Aim: find the biaxial strain in the (0001) plane at which WMoTe2Se2 (P3m1) has a band gap of 0.549 eV, within 0.009 eV. Method: rev-vdW-DF2, run in VASP. No setting other than -2, -1, 0, +1 and +2 % can be run.

A first run is made at 0 %. It gives 0.509 eV. This falls short, but a single run gives no direction. A second run, at -2 %, gives 0.582 eV. On a linear estimate the target lies at about -1.1 %. The nearest setting that can be used is -1 %. It gives 0.545 eV. This lies close enough to the target of 0.549 eV, and the search stops after three runs.

Table of runs, in order of calculation.

| strain (%) | band gap (eV) |
|---|---|
| 0 | 0.509 |
| -2 | 0.582 |
| -1 | 0.545 |